### Selecting from crystals of space group Cm that contain oxygen by volume per atom

The goal is a volume per atom of 8.669 Å³, within 0.200 Å³. We test 13 crystals of space group Cm that contain oxygen one by one, using r2SCAN in VASP.

We already know the mean atomic mass of all candidates. The table shows it.

```json
[
  {"candidate": "Ti3WO8", "mean atomic mass (u)": 37.95},
  {"candidate": "HfIn4Si2GeO14", "mean atomic mass (u)": 45.03},
  {"candidate": "LaY2Al3O9", "mean atomic mass (u)": 36.11},
  {"candidate": "V2O5", "mean atomic mass (u)": 25.98},
  {"candidate": "Hf2Sn2S5O3", "mean atomic mass (u)": 66.89},
  {"candidate": "Mg2In2CdSiO8", "mean atomic mass (u)": 39.05},
  {"candidate": "Si2GeO6", "mean atomic mass (u)": 24.98},
  {"candidate": "ZrSn2Pb3O9", "mean atomic mass (u)": 72.95},
  {"candidate": "Ba2SrTi3O9", "mean atomic mass (u)": 43.32},
  {"candidate": "Zr2SiGeO8", "mean atomic mass (u)": 34.26},
  {"candidate": "Hf3VO8", "mean atomic mass (u)": 59.53},
  {"candidate": "TiVW2O8", "mean atomic mass (u)": 49.54},
  {"candidate": "ZnSiO3", "mean atomic mass (u)": 28.29}
]
```

The choice follows a trend from earlier results for crystals of space group Cm that contain oxygen: where the mean atomic mass is higher, the volume per atom is mostly larger. A first calculation, for Hf2Sn2S5O3, gives 19.003 Å³. Too high, so a crystal with a lower mean atomic mass is tried: Si2GeO6, at 24.98 u, which gives 8.675 Å³. This is the crystal sought. In total, two runs were made.